### Selecting among crystals of two elements by transverse speed of sound

The task is to find which of 13 crystals of two elements has a transverse speed of sound of 5.3 km/s, within 0.1 km/s. The transverse speed of sound is calculated for one candidate at a time with r2SCAN in the unnamed plane-wave code. The table below collects the volume per atom of all candidates, as obtained in earlier calculations.

| candidate | structure | volume per atom (Å³) |
|---|---|---|
| Ba3P | P6_3/mcm | 59.03 |
| AgMo3 | P4/mmm | 16.11 |
| Ru2Ge3 | I4/mmm | 14.54 |
| LiAg7 | Fm-3m | 17.01 |
| YCu | CsCl type | 20.79 |
| VAu3 | P4/mmm | 16.85 |
| Cd3Pd | Cu3Au type | 18.54 |
| InAs | Immm | 22.97 |
| VN | rock salt | 8.60 |
| SnSb | rock salt | 28.89 |
| AlRh | NiAs type | 13.86 |
| LuNi2 | cubic Laves | 14.31 |
| AgRh3 | P4/mmm | 14.59 |

Earlier results for crystals of two elements show that those with a larger volume per atom mostly have a lower transverse speed of sound. The search uses this to choose the next candidate.

For Ba3P, the first candidate, the result is 1.2 km/s. Since the value is below the target, a crystal with a smaller volume per atom is chosen next. This is VN, at 8.60 Å³, and it gives 5.3 km/s. The value meets the target 5.3 km/s within the tolerance, so this crystal is the result of the search.